We calculate the mean nearest-neighbour distance of 11 crystals of space group P3m1 that contain tin one after another, with r2SCAN in VASP, until one lands within 0.020 Å of 2.539 Å.

The following list shows the mean atomic mass, known for all candidates.

\begin{tabular}{lr}
\hline
candidate & mean atomic mass (u) \\
\hline
SiSn & 73.40 \\
Si7Ge3Sn2 & 54.33 \\
SiSnPb & 118.00 \\
Ge4SnPb & 102.74 \\
Zn2SnO3 & 49.58 \\
TaSiSnC & 84.94 \\
Ge11Sn5 & 87.03 \\
GeSnPb4 & 170.02 \\
MgSnAs2 & 73.21 \\
CaGaSnH & 57.38 \\
SiSn3 & 96.05 \\
\hline
\end{tabular}

In crystals of space group P3m1 that contain tin, a higher mean atomic mass usually comes with a larger mean nearest-neighbour distance, according to earlier results. The search relies on this.

1. The first candidate is TaSiSnC, with a mean nearest-neighbour distance of 2.185 Å.
2. The value is too low. Next comes SiSnPb, with a higher mean atomic mass of 118.00 u, and it gives 2.666 Å.
3. From a straight line through the last two points, the target falls at a mean atomic mass of about 109.27 u. We take Ge4SnPb (102.74 u), the nearest one left, and get 2.572 Å.
4. A straight line through the last two results puts the target at a mean atomic mass of about 97.38 u. Of the remaining candidates, SiSn3 comes closest (96.05 u) and gives 2.675 Å.
5. For SiSn3, the value moves the wrong way. The mean atomic mass alone does not settle the outcome. Since the value is too high, we choose Ge11Sn5, whose mean atomic mass is lower at 87.03 u. Its result is 2.527 Å.

This crystal is the one the search looks for, and the search ends after five runs.